**The volume per atom of Ge5Sn3 (Pm) as a function of biaxial strain in the (001) plane**

At which biaxial strain in the (001) plane does Ge5Sn3 (Pm) have a volume per atom of 27.694 Å³, within 0.030 Å³? Calculations with r2SCAN in VASP provide the answer. The calculations can only be run at the following settings: -0.5, 0, +0.5 and +1 %.

The first run, at +1 %, gives 27.915 Å³. Our current result is too high. We know from physics that stretching a crystal usually gives it more volume. This points to +0.5 % as the next setting, and the calculation gives 27.707 Å³. With 27.707 Å³ at +0.5 %, the target of 27.694 Å³ is met, and the search ends after two runs.